This section seeks the thickness of a film with (111) faces at which CdF2 (fluorite) attains an electron affinity of 5.429 eV, to within 0.005 eV, using PBEsol+D3(BJ) as implemented in GPAW. Structural relaxation had been performed earlier with PBE, and the resulting crystal structures were used as they were. Calculations are available only at 9.5, 12.7, 15.9 and 19 Å, so the answer can be given only in terms of these settings.

A first calculation at 15.9 Å gives a value of 5.457 eV.

Since the result is too high and the direction of change is not yet known, a second run is carried out at 19 Å, which yields 5.480 eV.

Turning back, since the last step went the wrong way, the next run at 9.5 Å gives 5.377 eV.

The target therefore lies between the results at 9.5 Å and 15.9 Å, so the next run is made at 12.7 Å, between the two, and gives 5.429 eV.

The result is thus within the tolerance, which concludes the search after four runs.